Search among 14 crystals of three elements for one with a band gap of 1.9 eV, with a tolerance of 0.1 eV. The band gap of each candidate is calculated in turn, with PBE+D3 in Quantum ESPRESSO. For the structures, a prior r2SCAN relaxation was used.

Already available for every candidate is the mean atomic mass, listed here.

\begin{tabular}{lr}
\hline
candidate & mean atomic mass (u) \\
\hline
K2CuSb (Cmcm) & 65.9 \\
InAgS2 (I-42d) & 71.7 \\
Mg2AuGe (F-43m) & 79.6 \\
CuAg2Sn (Pmn2\_1) & 99.5 \\
Si7GeC8 (P3m1) & 22.8 \\
InAlSb2 (Amm2) & 96.3 \\
MgZn2O3 (P6\_3mc) & 33.8 \\
AgGaS2 (I-42d) & 60.4 \\
Mg3Al2N4 (C2/c) & 20.3 \\
Sn2TeS3 (C2) & 76.9 \\
Rb5Sr2Bi3 (I4/mmm) & 123.0 \\
Mg2ZnO3 (P-3m1) & 27.0 \\
LiMg2Ge (F-43m) & 32.0 \\
Si3As3N (P6\_3/m) & 46.1 \\
\hline
\end{tabular}

Guiding the choice: in earlier results for crystals of three elements, those with a higher mean atomic mass mostly had a smaller band gap. First candidate: LiMg2Ge, with a band gap of 0.0 eV. Since this falls short, a candidate with a lower mean atomic mass is chosen: Mg3Al2N4 (20.3 u), which returns 2.9 eV. The two most recent results, joined by a straight line, point to a mean atomic mass of roughly 24.3 u. Si7GeC8, with 22.8 u, is the nearest remaining candidate, and its calculation gave 1.9 eV. That matches the target within tolerance, and the search ends with this crystal.